### Tuning the band gap of Ge (diamond) by thickness of a hydrogen-capped film with (111) faces

Search for the thickness of a hydrogen-capped film with (111) faces that brings the band gap of Ge (diamond) to 0.21 eV, within 0.01 eV, using PBEsol calculations in VASP 6.6.1. We are restricted to 9.9, 13.1, 16.4 and 19.7 Å. Any other setting cannot be run.

Starting at 16.4 Å gives 0.25 eV.

Result above target, direction not yet known. A further run at 19.7 Å gives 0.21 eV.

Inside the tolerance, so search finished. Total: two runs.